## Target effective hole mass search across crystals that contain potassium

Goal: find which of 8 crystals that contain potassium has an effective hole mass of 0.737 mₑ, within 0.030 mₑ. We calculate the effective hole mass one candidate at a time with PBEsol in SIESTA.

Earlier calculations give the minimum direct gap for each candidate, listed in the table below.

| candidate | structure | minimum direct gap (eV) |
|---|---|---|
| KLaZr2O6 | Amm2 | 3.3 |
| K4AgAuSbP | Cm | 1.1 |
| KLaS2 | R-3m | 2.7 |
| KLi4Ag3S4 | P-43m | 1.0 |
| KGaS2 | I-42d | 2.6 |
| KLaHf2O6 | I-42m | 4.0 |
| K2Na3Cl5 | I4/mmm | 4.9 |
| K2Na3I5 | I4/mmm | 3.7 |

The choice follows a trend from earlier results: in crystals that contain potassium, the minimum direct gap and effective hole mass mostly rise together, so a larger minimum direct gap points to a larger effective hole mass. We start with K2Na3I5 and get 1.143 mₑ. We need a lower value and turn to KLaS2, with a smaller minimum direct gap of 2.7 eV. It returns 0.720 mₑ. This is the crystal we want, and the search ends.